## Looking through crystals that contain fluorine for a target volume per atom

Among 11 crystals that contain fluorine, one with a volume per atom of 10.87 Å³, within 0.50 Å³, is wanted. The calculations are done with PBEsol in Quantum ESPRESSO, candidate by candidate.

Here are the candidates with their mean atomic mass, which is known in advance.

| candidate | mean atomic mass (u) |
|---|---|
| NaZnHF2 (Pmmm) | 25.47 |
| BiCN2F (Cmcm) | 53.60 |
| NbSe2F (Amm2) | 67.46 |
| TiF3 (ReO3 type) | 26.22 |
| FeSbO2F2 (C2/c) | 41.27 |
| Sr2ClF3 (R3m) | 44.61 |
| KCoF3 (P4/mmm) | 31.01 |
| LiHF2 (I4/mcm) | 11.49 |
| BaCa2F6 (P-3m1) | 36.83 |
| CsLiNiF6 (F-43m) | 34.73 |
| CsKF2 (P4/mmm) | 52.50 |

Among crystals that contain fluorine, earlier results suggest that the volume per atom is mostly larger when the mean atomic mass is higher. The search makes use of this trend.

For BiCN2F, the first candidate, the calculated volume per atom is 12.66 Å³. That is too high. Moving to a lower mean atomic mass, we take Sr2ClF3, whose mean atomic mass is 44.61 u. Its result is 19.57 Å³. The result for Sr2ClF3 went the wrong way, despite the rule of thumb. The mean atomic mass alone does not settle the question, so we keep searching. Since the result is above the target, we look for a lower mean atomic mass. NaZnHF2, at 25.47 u, gives 10.99 Å³. The search ends here, as this crystal matches what we were looking for.